This search fixes the biaxial strain in the (001) plane for which Na2Li3F5 (I4/mmm) reaches a strain normal to the plane of 0.870 %, give or take 0.200 %. Calculations: PBEsol, Quantum ESPRESSO. The only settings we can calculate are -3, -1.5, +1.5 and +3 %.

First run at -3 %: 1.657 %. The value so far is too high. Since a crystal that is stretched in a plane usually gets thinner across it, the next run moves to -1.5 %, which gives 0.794 %. This is within the tolerance, so the search stops here. Between the runs, interpolation places exactly 0.870 % at roughly -1.63 %.